The task is to find the strain along [0001] under uniaxial stress at which Al3AsP2 (P3m1) has a band gap of 2.405 eV. A deviation of 0.005 eV is allowed. Each run is a calculation with GLLB-SC, done in GPAW 26.7.0. Before these calculations, the structures had been relaxed with PBEsol. Only the following settings can be computed: -1, -0.5, 0, +0.5 and +1 %.

Start with 0 %. The calculation returns 2.396 eV. The value falls short of the target. A second point is needed to see the trend. At −1 % we get 2.439 eV. Now the target is bracketed by −1 % and 0 %. A run at −0.5 % gives 2.419 eV. The search ends without a match. The results for −0.5 % and 0 % lie on either side of 2.405 eV. Both miss the tolerance. We report 0 %, which comes closest with 2.396 eV. Drawing a straight line between the two results gives about −0.20 % for the target.